TbTe2 (P4/nmm): setting the volume per atom by biaxial strain in the (001) plane

At which biaxial strain in the (001) plane does the volume per atom of TbTe2 (P4/nmm) reach 28.2 Å³, within 0.1 Å³? Calculations with PBEsol in VASP 6.6.1 answer this. Sampling is restricted to 0, +0.75, +1.5 and +2.25 %, with nothing in between.

At +0.75 %, the first run gives 28.5 Å³. The value so far is too high. Since stretching a crystal usually gives it more volume, the next run moves to 0 %, which gives 28.2 Å³. The target of 28.2 Å³ is met within the tolerance, and the search is complete after two runs.